Calculations with HSE06 in PySCF 2.15.1 are used to find which of 8 crystals that contain sulfur reaches a minimum direct gap of 0.7 eV, within 0.1 eV. We go through the candidates one by one. The crystal structures were relaxed beforehand with r2SCAN+rVV10, a different method from the one used for these values.

Each candidate comes with a known mean atomic mass, as listed here.

```
candidate	mean atomic mass (u)
Ge4TeSe2S (Pm)	76.02
GeS (Pnma)	52.34
Ge4Te2SeS (Pm)	82.09
PbS (P6_3mc)	119.63
Mo2TeSe2S (P3m1)	84.92
TiS2 (CdI2 type)	37.33
Ge4TeSeS2 (Pm)	70.15
SnPbSeS (P-6m2)	109.24
```

Among crystals that contain sulfur, a higher mean atomic mass has mostly gone with a smaller minimum direct gap in earlier results. This helps us decide which candidate to try.

1. First in line is SnPbSeS. The calculated minimum direct gap is 1.1 eV.
2. The value is above the target. We therefore choose PbS, which has a higher mean atomic mass of 119.63 u, and obtain 0.8 eV.

We are now within the tolerance, so this is the crystal the search was meant to find.